## Target shear modulus within a set of crystals of three elements

This section searches 14 crystals of three elements for one with a shear modulus of 20 GPa within 5 GPa. Each candidate's shear modulus is calculated in turn with PET-MAD-S 1.6, using UPET 0.3.1.

Earlier calculations give the following values of volume per atom for the candidates.

| candidate | structure | volume per atom (Å³) |
|---|---|---|
| Pd2SiSn | Pmn2_1 | 17.094 |
| HfTeF2 | P4/mmm | 23.966 |
| Sn2TeSe | P4/mmm | 30.064 |
| TaNb6P7 | R-3m | 16.459 |
| ZrTiGe2 | Amm2 | 17.511 |
| GeSeS | C2 | 26.163 |
| Si6Ge5C | P31m | 18.985 |
| Ge2SnC3 | Cm | 13.307 |
| Ba3Sr2Al9 | R3m | 26.968 |
| ZrHf3N4 | Pm-3m | 11.757 |
| K2Na3Br5 | I4/mmm | 30.436 |
| VWN | Cm | 11.218 |
| ReTeS | F-43m | 21.316 |
| TiNbB2 | P4/mmm | 12.024 |

In earlier work on crystals of three elements, those with a larger volume per atom were mostly found to have a lower shear modulus. Candidates are picked with this in mind. ReTeS is taken first, and its shear modulus is 41 GPa. Since the result is above the target, HfTeF2 is chosen next for its larger volume per atom of 23.966 Å³. Its result is 39 GPa. The result lies above the target. The next choice, Ba3Sr2Al9, has a larger volume per atom of 26.968 Å³ and gives 29 GPa. A straight line through the two most recent results gives an estimated volume per atom of 29.670 Å³ for the target. Sn2TeSe, whose volume per atom of 30.064 Å³ is the nearest available, gives 23 GPa. That matches the target of 20 GPa to within tolerance, so this crystal is the one sought, found after four runs.